Here we search 11 crystals that contain zinc for a volume per atom of 11.9 Å³, to within 0.6 Å³. Each candidate is calculated in turn with RPBE, using Quantum ESPRESSO 7.5.

The table below gives the known mean atomic mass of each candidate.

| candidate | structure | mean atomic mass (u) |
|---|---|---|
| ZnPt3 | Cu3Au type | 163 |
| ZnCu | CsCl type | 64 |
| ZnBe5 | P6/mmm | 18 |
| MgZnAl4O8 | F-43m | 23 |
| ZnS | P6_3mc | 49 |
| ZnCd2SeS2 | P3m1 | 72 |
| ZnTe | zinc blende | 96 |
| ZnO | rock salt | 41 |
| MgZnO2 | P-4m2 | 30 |
| ZnO | zinc blende | 41 |
| ZnO | P4_2/mnm | 41 |

For crystals that contain zinc, earlier data suggest the mean atomic mass and the volume per atom mostly rise together: a higher mean atomic mass usually means a larger volume per atom. This steers the search.

Candidate one is ZnCd2SeS2, and it gives 26.2 Å³. Above target. Next is ZnBe5, chosen for its lower mean atomic mass (18 u), and it gives 9.7 Å³. Using a linear estimate, a mean atomic mass of about 25 u should hit the target. The best match left is MgZnAl4O8, with 23 u, and its result is 10.0 Å³. Too low, so the next pick has a higher mean atomic mass. That is MgZnO2, at 30 u, and it comes out at 12.6 Å³. The results so far, together with the search rule, narrow the wanted mean atomic mass to between 23 u and 30 u. Unfortunately, no candidate left to try falls there, so the search ends here. The closest value we saw was 12.6 Å³, for MgZnO2.